## Searching carbon-doped crystals that contain nitrogen for a target substitution energy

Question: which of 10 carbon-doped crystals that contain nitrogen reaches a substitution energy of 3.37 eV, within 0.07 eV? I answer it one calculation at a time, with MACE-MPA-0 in MACE.

Earlier calculations give the change in volume per atom of each candidate:

```
candidate   crystal structure                                                             defect  change in volume (%)
ZrHf4N5                  R-3m                                          C-doped, cell of 30 atoms                  0.33
AlGa3In2N6               P3m1                                          C-doped, cell of 36 atoms                  0.51
Zr2N                 P4_2/mnm                                          C-doped, cell of 24 atoms                  0.63
MgSiN2                   P3m1                                          C-doped, cell of 36 atoms                  0.56
Li3N                   P6/mmm  C-doped, +1% biaxial strain in the (0001) plane, cell of 32 atoms                  1.20
TaN                     P-62m                                          C-doped, cell of 36 atoms                  0.41
Ca2AuN                   Cmcm                                          C-doped, cell of 32 atoms                  1.02
Al3P2N                   C222                                          C-doped, cell of 24 atoms                  1.02
AlGa3PN3                 P3m1                                          C-doped, cell of 32 atoms                 -0.01
SrMg2N2                  P4mm                                          C-doped, cell of 40 atoms                  0.98
```

I rely on a trend seen in earlier results for carbon-doped crystals that contain nitrogen: a larger change in volume per atom usually means a higher substitution energy.

The first calculation, for C-doped TaN, gives 1.65 eV.

Too low a result was obtained, and the next candidate, C-doped Li3N, was picked for its larger change in volume per atom of 1.20 %. Its result is 3.60 eV.

The result is above the target, so the next pick has a smaller change in volume per atom. That is C-doped Ca2AuN, with 1.02 %, and it gives 3.40 eV.

This crystal meets the target. Done after three runs.